So, for ScNbO4 (P-4m2), we're looking for the pressure where the lattice parameter a comes out at 3.442 Å, within 0.004 Å. Each run is a PET-OMAD-S calculation in UPET. Before guessing, remember that the setting can only be 0, 5, 10, 15 and 20 GPa, because those are the runs we are able to do.

We start at 0 GPa and get 3.483 Å. So far the result is too high. We know that pressure usually shortens the lattice parameters. That points us to 10 GPa, which comes out at 3.442 Å. That is within the tolerance, so we stop.